# Screening films with (100) faces for a target ionisation energy

The task is to identify, among 13 films with (100) faces, a crystal whose ionisation energy equals 5.71 eV within 0.10 eV. Calculations are performed with PBEsol in VASP for one candidate at a time. The starting point is the mean nearest-neighbour distance of the candidates, taken from earlier calculations and given in the following table.

```
candidate        crystal structure    film  mean nearest-neighbour distance (Å)
Zn5TeSeS3(100)                Imm2   7.9 Å                               2.3331
TiGeO4(100)                 Pmn2_1   7.3 Å                               1.8116
Li3Al2GaO6(100)               C2/m   4.3 Å                               1.7885
SiO2(100)                 P4_32_12  10.1 Å                               1.5846
YAgTe2(100)                P-42_1m   6.9 Å                               2.8036
Sr2LiReO6(100)                I4/m  11.0 Å                               1.9604
NaAlSi(100)                 P4/nmm   4.1 Å                               2.5928
HfTiO4(100)                  I-4m2   5.8 Å                               1.8874
Ga2InN3(100)                Cmc2_1   9.9 Å                               1.9324
AlGaO3(100)                   C2/m  11.8 Å                               1.8098
CaLi2GeO4(100)               I-42m  10.3 Å                               1.8727
Cd5TeSe2S2(100)               Imm2   4.3 Å                               2.5221
K2Zn6O7(100)              P4_2/mnm  10.8 Å                               2.0124
```

The choice of candidate follows a trend seen in earlier results for films with (100) faces: where the mean nearest-neighbour distance is larger, the ionisation energy is mostly lower. The calculation for AlGaO3(100), the first candidate, yields 7.18 eV. Because the last result is too high, we move to Zn5TeSeS3(100), whose mean nearest-neighbour distance of 2.3331 Å is larger. The calculation yields 5.16 eV. Because the last result is too low, we move to K2Zn6O7(100), whose mean nearest-neighbour distance of 2.0124 Å is smaller. The calculation yields 5.10 eV. The result for K2Zn6O7(100) moved away from the target, contrary to the rule of thumb, so the mean nearest-neighbour distance is evidently not the only factor. The search continues nonetheless. Since the result lies below the target, we turn to a crystal with a smaller mean nearest-neighbour distance, namely TiGeO4(100) at 1.8116 Å. It gives 6.11 eV. From the last two results on a straight line, the target lies at about 1.8911 Å in mean nearest-neighbour distance. The run on HfTiO4(100) (1.8874 Å) gives 6.66 eV. Against the expectation, the value for HfTiO4(100) lies further from the target, which shows that the mean nearest-neighbour distance does not determine the outcome by itself. We proceed with the search. Since the result lies above the target, we turn to a crystal with a larger mean nearest-neighbour distance, namely Sr2LiReO6(100) at 1.9604 Å. It gives 5.61 eV. That agrees with the target of 5.71 eV closely enough, so this is the crystal in question, and the search stops.